### Determination of the biaxial strain in the (10-10) plane at which SiO2 (P6_3/mmc) attains a specified mean nearest-neighbour distance

The biaxial strain in the (10-10) plane at which the mean nearest-neighbour distance of SiO2 (P6_3/mmc) reaches 1.6136 Å, within 0.0009 Å, is sought. It is determined by calculations with PBE in GPAW. Runs are limited to the following settings: -1.6, -0.8, 0, +0.8 and +1.6 %.

The first run, at 0 %, gives 1.6243 Å. A value that is too high has been obtained up to this point. Given that stretching a crystal usually moves its atoms apart, the next run is made at -1.6 %. The result is 1.6141 Å. The target of 1.6136 Å is thus reached within the tolerance, and the search ends here.